# Screening crystals that contain zinc by band gap

Which of 10 crystals that contain zinc had a band gap of 2.25 eV, within 0.06 eV? We calculated one candidate after another with r2SCAN+D3(BJ)-ATM+SOC in the unnamed code. The table below lists the volume per atom of each candidate from earlier calculations.

| candidate | volume per atom (Å³) |
|---|---|
| ZnSe (zinc blende) | 22.460 |
| Zn3Be3Te4Se2 (P1) | 23.292 |
| HgZnTe2 (R3m) | 31.298 |
| Zn3Be3TeSe5 (Cm) | 20.620 |
| ZnS (zinc blende) | 19.351 |
| ZnO (zinc blende) | 11.716 |
| ZnTe (zinc blende) | 28.188 |
| ZnBeSe2 (R3m) | 19.707 |
| ZnBeTe2 (R3m) | 25.238 |
| ZnBeTeSe (P1) | 22.415 |

Among crystals that contain zinc, earlier results had shown that the band gap was mostly smaller where the volume per atom was larger. We used this to pick candidates. For the first candidate, ZnBeSe2, the band gap came out as 2.73 eV. The result was above the target, so Zn3Be3Te4Se2 came next, at a larger volume per atom of 23.292 Å³. It gave 2.12 eV. A linear estimate from the last two results gave a volume per atom of about 22.528 Å³. The closest remaining candidate was ZnSe (22.460 Å³), which gave 1.80 eV. The result for ZnSe moved away from the target, against the rule of thumb, so the volume per atom was not all that counted. The search went on. Since the result was too low, we chose Zn3Be3TeSe5, with a smaller volume per atom of 20.620 Å³. It gave 2.28 eV. This was the crystal the search had been looking for, found after four runs.